At what biaxial strain in the (001) plane would the volume per atom of GaAg6Sn (Pmm2) reach 17.60 Å³, within 0.05 Å³? Calculations with PBEsol in VASP were used to find out. Only a fixed set of settings was available for the simulations: -1.5, 0, +1.5 and +3 %.

The initial run was made at 0 % and gave 17.28 Å³. The value so far was too low. Since stretching a crystal usually gives it more volume, the next run used +1.5 %, which gave 17.51 Å³. The change was in the right direction but too small, so +3 % was tried next and gave 17.74 Å³. No setting hit the mark. The neighbours +1.5 % and +3 % bracketed 17.60 Å³, yet both missed by more than the tolerance allowed. Of the two, +1.5 % came closest, with 17.51 Å³, and a straight line through both results crossed the target near +2.1 %.